The task is to find, among 11 crystals that contain indium, one with a formation energy of −0.84 eV/atom, give or take 0.03 eV/atom. Candidates are calculated one by one with PBEsol in VASP. Previous calculations supply the volume per atom of all the candidates, gathered in the table below.

```
candidate           volume per atom (Å³)
InMo3Se3 (P6_3/m)                  21.30
Al3In2As3P2 (Imm2)                 23.81
AlIn4SbAsP3 (P1)                   26.34
In6Se (R-3m)                       33.11
YScIn2N4 (Pmmm)                    12.72
AlIn2As2N (P3m1)                   21.89
Al3InSb3As (Cm)                    28.77
Li2InBiS4 (C2/m)                   19.54
Ga4In3Sb7 (R3m)                    31.19
Ga3In3Sb2As4 (Cm)                  27.34
YSc3GaInN6 (Cm)                    11.75
```

For crystals that contain indium, past results indicate that the volume per atom and the formation energy tend to rise together. A larger volume per atom therefore points to a higher formation energy, which informs the next choice.

We start with Ga3In3Sb2As4, which gives −0.16 eV/atom. The last result is too high. Going to a smaller volume per atom means Li2InBiS4, with 19.54 Å³, and its result is −0.85 eV/atom. That settles it: this is the crystal that meets the target of −0.84 eV/atom.